At which biaxial strain in the (001) plane does the minimum direct gap of CaF2 (fluorite) come to 7.03 eV, within 0.02 eV? This is answered by PBEsol calculations carried out in Quantum ESPRESSO. Structures relaxed beforehand with PBE were used. Results can be obtained at -1, 0, +1 and +2 % and at no intermediate or additional settings.

The calculation at 0 % yields 7.19 eV. The value is too high. To find which way to go, a run at +2 % is made, giving 6.87 eV.

A straight line through the last two runs reaches the target at about +1.0 %. The nearest available setting is +1 %, which gives 7.03 eV. Since the target is reached within the tolerance, the search is complete.